At which pressure does the maximum atomic spin moment of SrMnBi2 (I4/mmm) reach 4.31 μB, within 0.01 μB? Calculations with PBEsol in CP2K answer this. The search is limited to the settings 0, 1.5, 3 and 6 GPa, since runs are possible there and nowhere else.

At 3 GPa, the first value is 4.26 μB. The value is too low. With only one run the direction is unknown, so the next run is at 6 GPa. It gives 4.18 μB. By a linear estimate from the last two runs, the target lies at about 1.1 GPa. The next run uses the nearest setting, 1.5 GPa, and gives 4.31 μB. That lies within the tolerance around the target of 4.31 μB. The search stops here.